Our target is a Fermi velocity of 3.6 ×10⁵ m/s for NbMoCN (P3m1), within 0.1 ×10⁵ m/s. We vary the biaxial strain in the (0001) plane and calculate each setting with PBE in SIESTA 5.4.2. At present the workflow accepts just the settings -2.4, -1.2, 0, +1.2 and +2.4 %.

We start at 0 % and get 3.4 ×10⁵ m/s. Since the value is too low and one point gives no direction, we make a second run at +2.4 %. It yields 3.1 ×10⁵ m/s. The last two runs define a straight line that meets the target at roughly −1.6 %. We take −1.2 %, the nearest available setting, and obtain 3.6 ×10⁵ m/s. The value is close enough to 3.6 ×10⁵ m/s, so no further runs follow.

The next table summarizes all runs described above, in the order in which we carried them out.

| strain (%) | mean Fermi velocity (×10⁵ m/s) |
|---|---|
| 0 | 3.4 |
| 2.4 | 3.1 |
| −1.2 | 3.6 |